## Biaxial strain in the (001) plane as a control parameter for the band gap of SiGe5N8 (Pm)

Calculations at the PBEsol level with GPAW 26.7.0 were used to find the biaxial strain in the (001) plane for which the band gap of SiGe5N8 (Pm) equals 2.285 eV to within 0.010 eV. No runs are possible at settings other than -0.8, 0, +0.8 and +1.6 %.

A first run at 0 % gave 2.374 eV.

A second run at -0.8 % was made to determine the direction, since the first value was too high. It yielded 2.439 eV.

A linear estimate based on the last two results places the target near +1.10 %. The closest available setting is +0.8 %, at which 2.280 eV was obtained.

The target of 2.285 eV is thus met within the tolerance, and the search was concluded after three runs.